The question is which biaxial strain in its plane gives WMoS4 (single layer) an electron affinity of 4.025 eV, to within 0.020 eV, and it is answered by PBE calculations in SIESTA. Calculations are available only at -1, -0.5, 0, +0.5 and +1 %, so the answer has to be chosen from among these settings.

Starting at 0 %, the result is 4.198 eV. Since the result is too high and a single point gives no direction, a second run at -1 % is needed. It yields 4.032 eV. The result agrees with 4.025 eV to within the tolerance, and no further runs are needed.